## Tuning the mean nearest-neighbour distance of GaInN2 (Cm) by strain along [001] under uniaxial stress

The aim is to find the strain along [001] under uniaxial stress at which GaInN2 (Cm) has a mean nearest-neighbour distance of 2.0095 Å, to within 0.0010 Å. The runs use PET-OMat-S in UPET. We can only run the calculations at -3, -1.5, 0, +1.5 and +3 %.

First setting: 0 %. Result: 2.0207 Å.

Our value is too high, and stretching a crystal usually moves its atoms apart. The search therefore moves to -3 %, where we get 2.0091 Å.

This meets the target of 2.0095 Å within the tolerance. The search is complete.

The runs, interpolated, would give exactly 2.0095 Å at about -2.90 %.